We search 12 crystals that contain phosphorus for an effective electron mass of 0.45 mₑ, within 0.02 mₑ, running SCAN in VASP on a single candidate at each step. Before these calculations, we relax all crystal structures with PBE. Earlier calculations give the band gap of each candidate, as listed below.

```
candidate,structure,band gap (eV)
YAl3PN3,Cm,1.63
Al5GaIn6As2P10,P1,1.46
In4AsP3,Cm,0.44
Cs5SrCaP3,I-4m2,0.45
Al2AsP,R3m,1.72
Al5P4N,Imm2,0.92
Au2AsPO8,C2,2.18
YAl3P2N2,Cm,1.09
AlGa2In3AsP5,P1,1.04
Mg2PCl,R3m,0.60
InP,zinc blende,0.75
YAl3P4,Cm,1.92
```

The choice follows a trend in earlier results for crystals that contain phosphorus: where the band gap is larger, the effective electron mass is mostly larger as well.

A calculation on Au2AsPO8 opens the search and returns 2.98 mₑ.

Too high, so we turn to Cs5SrCaP3, whose band gap of 0.45 eV is smaller. It gives 0.44 mₑ.

This crystal is the one the search looks for, so the search ends here.